The aim is to identify which of 15 crystals of space group P-3m1 has a band gap of 2.34 eV, to within 0.30 eV. The band gap is calculated with GLLB-SC in GPAW, one candidate at a time. Structural relaxation had been carried out beforehand with r2SCAN+D3(BJ), and the resulting structures were used without further change. For all candidates, the mean atomic mass is known in advance and is given below.

| candidate | mean atomic mass (u) |
|---|---|
| ZnCd2Cl6 | 55.88 |
| ZnH2O2 | 19.88 |
| HfSn2S6 | 67.59 |
| CdH2O2 | 29.28 |
| TiSn3Se4S4 | 70.68 |
| GeSn3Se4S4 | 72.74 |
| MgH2O2 | 11.66 |
| HfSn4Se10 | 96.20 |
| Hf2Se3S | 104.33 |
| CaH2O2 | 14.82 |
| Ga2SeS | 62.62 |
| ZrSn3Se4S4 | 74.29 |
| In4SeS3 | 79.30 |
| SiSn3Se4S4 | 69.03 |
| ZrHf4Se10 | 106.33 |

As earlier results for crystals of space group P-3m1 show, those with a higher mean atomic mass mostly have a smaller band gap, and this relationship informs the order in which candidates are examined.

1. As the first candidate, In4SeS3 is calculated, yielding a band gap of 1.59 eV.
2. The result is below the target, which points to a crystal with a lower mean atomic mass. For TiSn3Se4S4, with a mean atomic mass of 70.68 u, the value obtained is 0.87 eV.
3. The result for TiSn3Se4S4 moved away from the target, contrary to the rule of thumb, which shows that the mean atomic mass is not the only factor. Since the result falls short of the target, the next candidate is chosen with a lower mean atomic mass. This is ZnCd2Cl6, with a mean atomic mass of 55.88 u, and its calculation yields 6.11 eV.
4. Linear estimation from the two latest results indicates a mean atomic mass of about 66.53 u. Of those remaining, HfSn2S6 (67.59 u) is the nearest, and it gives 2.28 eV.

This crystal is therefore the one that was sought, and the search ends after four runs.